Search for a chosen minimum direct gap among crystals of space group P-4m2

Calculations with r2SCAN in the unnamed code search 9 crystals of space group P-4m2 for a minimum direct gap of 2.157 eV, within 0.070 eV. One candidate is calculated at a time. Earlier calculations give the volume per atom of each candidate. The table below lists them.

```
candidate   volume per atom (Å³)
MgZn2HgTe4                 31.50
Al3CuP2S2                  19.44
InCuTe2                    30.36
GaAlSb2                    29.17
CdHgTeS                    30.29
Zn4Te3Se                   27.05
AlGaIn2As4                 25.50
YNbO4                      11.46
HfSn3O8                    11.35
```

Among crystals of space group P-4m2, a larger volume per atom mostly goes with a smaller minimum direct gap, according to earlier results. The search made use of this.

The search begins with AlGaIn2As4, which gives 0.733 eV. This is too low. A crystal with a smaller volume per atom is next. This is HfSn3O8, with a volume per atom of 11.35 Å³. It gives 2.169 eV. HfSn3O8 meets the target with 2.169 eV. The search took two runs.